There are 14 films that contain yttrium. We need one with an ionisation energy of 5.142 eV within 0.100 eV. Each candidate is run separately with HSE06@PBE in GPAW 26.7.0. All geometries come from a prior relaxation with r2SCAN.

The candidates and their band gap, as found in earlier calculations, are as follows.

| candidate | crystal structure | film | band gap (eV) |
|---|---|---|---|
| YN(001) | rock salt | 22.1 Å | 1.305 |
| Y2Si2O7(010) | P2_1/c | 10.8 Å | 5.840 |
| LaYO3(10-10) | R32 | 5.2 Å | 3.697 |
| Ba2YNbO6(110) | Fm-3m | 12.0 Å | 3.914 |
| KYS2(11-20) | R-3m | 8.1 Å | 3.664 |
| YGaIn2N4(010) | Cm | 3.6 Å | 2.495 |
| YTeCl(11-20) | P6_3mc | 4.2 Å | 2.926 |
| YTlS2(11-20) | R-3m | 4.0 Å | 3.366 |
| Y2HfO5(001) | Cmcm | 16.1 Å | 4.523 |
| NaYS2(11-20) | R-3m | 5.9 Å | 2.886 |
| RbYS2(11-20) | R-3m | 6.1 Å | 3.011 |
| YAl2N3(100) | P2_1/m | 11.1 Å | 0.731 |
| LuYO3(11-20) | P3m1 | 7.3 Å | 4.275 |
| YAuO2(10-10) | P6_3/mmc | 12.2 Å | 3.418 |

For films that contain yttrium, earlier results show a trend: those with a larger band gap mostly have a higher ionisation energy. The search uses this.

1. The first run is on YTeCl(11-20). It gives 6.149 eV.
2. Too high. We choose YN(001), with a smaller band gap of 1.305 eV. It gives 3.949 eV.
3. By a straight line through the last two results, the target lies near 2.184 eV in band gap. YGaIn2N4(010) is closest at 2.495 eV. It gives 4.980 eV.
4. Linear estimate from the last two results: band gap near 2.682 eV. Closest remaining candidate: NaYS2(11-20), at 2.886 eV. Result: 5.189 eV.

This crystal fits the target 5.142 eV. The search ends here, after four runs.